**Searching among crystals that contain cadmium for a chosen band gap**

Using VASP with mBJ, we calculate the band gap of 11 crystals that contain cadmium one at a time, until one reaches 2.447 eV within 0.080 eV. The crystal structures were not relaxed with the same method. That step had already been done with r2SCAN.

The table below lists the mean atomic mass of each candidate, which is already known.

```
candidate	structure	mean atomic mass (u)
MgZnCd2Se4	Amm2	79
CdAg2GeSe4	I-42m	90
Cd2GePbAs4	I-4	101
MgZn8CdSe10	P3m1	72
Ca5CdO6	P2/m	34
MgZn2CdO4	P1	41
MgCdWGeO6	R3	49
ScInCd2O5	P6_3/mmc	52
MgCdO2	Cm	42
Cd5Te4Se	R3m	115
InCdSbS	R3m	95
```

To choose among the candidates, we use a trend seen in earlier results for crystals that contain cadmium: those with a higher mean atomic mass mostly show a smaller band gap.

The calculation for Ca5CdO6 comes first and gives 4.936 eV. The result is above the target. We therefore choose a candidate with a higher mean atomic mass, namely CdAg2GeSe4 at 90 u, and obtain 0.887 eV. From a linear estimate based on the last two runs, the target should lie at a mean atomic mass near 68 u. The closest candidate left is MgZn8CdSe10, with 72 u. Its result is 2.402 eV. Since this falls within the tolerance, this crystal is the answer, found after three runs.